Which of these 10 crystals of four elements reaches a Drude plasma energy of 4.356 eV, to within 0.100 eV? To find out, we run PBEsol calculations in VASP 6.6.1, one crystal after another.

Here is the Fermi velocity for each candidate, as found in earlier calculations.

```
candidate        mean Fermi velocity (×10⁵ m/s)
TiWCN (P4/mmm)                             7.03
IrRuSiGe (P4mm)                            4.99
WMoSiGe (P3m1)                             4.20
TaVCN (Pmm2)                               2.66
TaAlCoPt (P4mm)                            3.52
AlInSbN (R3m)                              4.60
NiIrRuGe (P4mm)                            2.82
CoCuPdSn (P3m1)                            1.64
TiVCN (R3m)                                4.37
AuPdSnSb (P3m1)                            8.66
```

Previous results for crystals of four elements show Drude plasma energy mostly increasing with Fermi velocity, so the candidates are chosen with that in mind. We start with TiWCN, which gives 8.422 eV. The result is above the target. Next is TaVCN, whose Fermi velocity is lower at 2.66 ×10⁵ m/s, and it comes out at 4.199 eV. A straight line through the last two results puts the target at a Fermi velocity of about 2.82 ×10⁵ m/s. Of the candidates left, NiIrRuGe comes nearest with 2.82 ×10⁵ m/s, and it gives 4.974 eV. Summary of the search: the results so far, together with the rule that steered it, place the wanted Fermi velocity between 2.66 ×10⁵ m/s and 2.82 ×10⁵ m/s. None of the candidates left untried falls within those bounds, so the search ends with no match. The closest value came from TaVCN, at 4.199 eV.